I want to find the share of Zn replaced by Mg at which the lattice parameter a of Zn3Al2Si3N8 (Pm) reaches 5.597 Å, within 0.005 Å, using SevenNet-l3i5 calculations in SevenNet 0.13.0. For this, I am restricted to runs at 0, 33.3, 66.7 and 100 %.

At 66.7 % the result is 5.569 Å. Too low. With a single point I cannot tell the direction, so I tried 0 % as well and got 5.498 Å. Drawing a straight line through the last two points puts the target near 93 %. At 100 %, the nearest available, the result is 5.599 Å. That matches 5.597 Å within tolerance. Done.